# A target mean nearest-neighbour distance among crystals of space group I4mm that contain nitrogen

Question: which of 11 crystals of space group I4mm that contain nitrogen has a mean nearest-neighbour distance of 2.1804 Å, within 0.0100 Å? The mean nearest-neighbour distance is calculated with PBE in VASP 6.6.1, one candidate at a time. Already known for every candidate is its mean atomic mass:

```
candidate   mean atomic mass (u)
AlGaInN3                    42.3
Lu2AlGa2N5                  58.6
GaIn4As4N                   84.3
HfTiNbN3                    60.2
Zr3Hf3RuN7                  72.0
Hf2TiNb2N5                  66.1
YSc3Ga3N7                   37.9
Y2AlGa2N5                   41.4
Zr2Ta3C2N3                  79.1
Zr3Hf4C3N4                  77.1
HfTi2CN2                    52.4
```

For crystals of space group I4mm that contain nitrogen, a higher mean atomic mass has mostly gone with a larger mean nearest-neighbour distance in earlier results, and the choice follows this.

For Zr3Hf4C3N4, the first candidate, the mean nearest-neighbour distance is 2.2872 Å. Since the value is too high, the next candidate has a lower mean atomic mass: Hf2TiNb2N5, with 66.1 u. Result: 2.1780 Å. This crystal meets the target 2.1804 Å, and the search ends.